We have 12 films with (001) faces and want one with an ionisation energy of 6.3 eV, allowing 0.1 eV. Calculations with SCAN in VASP are made for one candidate at a time. The atomic positions and cell shapes come from an earlier relaxation with PBEsol. The band gap of each candidate is known from earlier calculations and is listed below.

```
candidate      crystal structure                     film  band gap (eV)
PtP2(001)                   Pa-3                   11.4 Å           0.36
LuVO4(001)                I4_1/a                   11.0 Å           2.85
Cd2P3I(001)                 C2/c                    7.4 Å           0.34
TaAlTeO3(001)                  –  10 Å, Te at the surface           0.23
Zr3S2O4(001)                   –    8 Å, S at the surface           1.82
TaAlSeO3(001)                  –  10 Å, Se at the surface           1.43
PbTe(001)              rock salt                   19.3 Å           1.07
KF(001)                rock salt                    5.3 Å           5.93
NaF(001)               rock salt                    9.3 Å           6.55
RbBr(001)              rock salt                    6.8 Å           5.04
KI(001)                rock salt                    7.0 Å           4.77
MgTa2O6(001)            P4_2/mnm                   18.4 Å           3.05
```

Earlier results for films with (001) faces show that those with a larger band gap mostly have a higher ionisation energy. We use this to guide the choice.

1. Our first candidate, MgTa2O6(001), has an ionisation energy of 7.8 eV.
2. Too high, then, and so the next candidate should have a smaller band gap. We take TaAlTeO3(001) (0.23 eV) and find 4.6 eV.
3. A straight line through the last two results puts the target at a band gap of about 1.73 eV. Among the crystals left, Zr3S2O4(001) comes nearest, with 1.82 eV, and it gives 7.0 eV.
4. The last two results, joined by a straight line, reach the target at a band gap of roughly 1.36 eV. TaAlSeO3(001), with 1.43 eV, is the nearest candidate left, and its result is 6.3 eV.

That is close enough to the target of 6.3 eV, so this crystal is our answer.